The thickness of a film with (110) faces at which the band gap of CdSe (zinc blende) reaches 2.257 eV, within 0.030 eV, is determined from calculations with r2SCAN in GPAW. The set of settings for which runs are possible is limited to 4.3, 6.5, 8.6 and 10.8 Å.

At 10.8 Å, a value of 1.622 eV is obtained. Since the value at the extreme setting used first was too low, the search was continued on the only remaining side, with 8.6 Å. A value of 1.757 eV was obtained. The previous step went in the right direction but not far enough. The next calculation is therefore performed further on, at 4.3 Å, and gives 2.249 eV. This result meets the target within the tolerance. The search was accordingly concluded, three runs having been made in all.

For reference, the full sequence of runs is provided in the table that follows.

```
thickness (Å),band gap (eV)
10.8,1.622
8.6,1.757
4.3,2.249
```